The target is a formation energy of -0.3970 eV/atom for Ni2PdPtSi4 (Pm), within 0.0080 eV/atom, and the setting to find is the share of Si replaced by Ge. The runs used PET-OMat-S in UPET 0.3.1. Settings other than 0, 25, 50, 75 and 100 % cannot be run.

At 100 %, the first run gives -0.3704 eV/atom. With the first run at the limit of the range giving a value that was too high, every remaining setting lies on one side of it. Next in line was 50 %, which gave -0.4219 eV/atom. The last two runs give a linear estimate of about 74 %. The next run is at 75 %, the nearest setting, and gives -0.3979 eV/atom. The result is within the tolerance. The search is finished after three runs.